This memo sets out a search among 14 crystals of space group R3m for a formation energy of -1.3241 eV/atom within 0.0600 eV/atom, calculating one candidate at a time with WC in SIESTA.

Values of volume per atom from earlier calculations are available for all candidates and are given here.

\begin{tabular}{lr}
\hline
candidate & volume per atom (Å³) \\
\hline
Zn2AsI & 26.96 \\
ZrVSiN & 13.34 \\
Mg3Hg2SeS4 & 25.02 \\
Al7Sb2As2P3 & 23.84 \\
MgGeN2 & 12.27 \\
Si9Ge & 20.57 \\
In2AsP & 27.33 \\
Ga3BSb4 & 26.33 \\
ScIn3Pt2 & 21.67 \\
SrHfO2F2 & 13.07 \\
Sc4In3N7 & 11.91 \\
Zr2Nb2RuN5 & 10.91 \\
B5Sb4As & 17.43 \\
Ga3InSb4 & 30.64 \\
\hline
\end{tabular}

In crystals of space group R3m, earlier calculations show the formation energy tending to be higher when the volume per atom is larger. Candidates are chosen with this in mind.

The first calculation, for Al7Sb2As2P3, yields -0.3769 eV/atom. Since the value is too high, the search moves to a smaller volume per atom and takes Si9Ge (20.57 Å³), which yields 0.0059 eV/atom. The result for Si9Ge moved away from the target, contrary to the rule of thumb, so the volume per atom is not the only factor at work. Being too high, this points towards a smaller volume per atom. The candidate Sc4In3N7, with a volume per atom of 11.91 Å³, gives -1.3177 eV/atom. That matches the target of -1.3241 eV/atom, so this is the crystal being looked for.